This memo describes a search for the thickness of a film with (100) faces at which Si2GeC (Pmn2_1) has a surface energy of 1.10 J/m², within 0.01 J/m². Each run is a calculation with PET-OMat-S in UPET. Runs are possible at 5.1, 6.8, 8.5 and 10.1 Å and at no other setting.

At 5.1 Å, the first calculation gives 1.19 J/m². The starting setting sat at the edge of what is available, and the value it produced is too high. That leaves only settings on one side. Running 6.8 Å next gives 1.10 J/m². This meets the tolerance, and no further runs are needed.